The lattice parameter a of TaC (rock salt) is to be brought to 4.4218 Å, within 0.0050 Å, by adjusting the share of Ta replaced by Mo. All runs use LDA in VASP 6.6.1. Only the settings 0, 25, 50, 75 and 100 % are accessible to the calculations.

The run at 75 % returns 4.3446 Å. This is too low. As a single run does not show which direction to take, a second run is made at 100 %. It gives 4.3157 Å.

The straight line through the previous two results meets the target at about 8 %. Taking the nearest available setting, 0 %, the value obtained is 4.4253 Å. The value is sufficiently close to the target of 4.4218 Å, and the search is complete after three runs.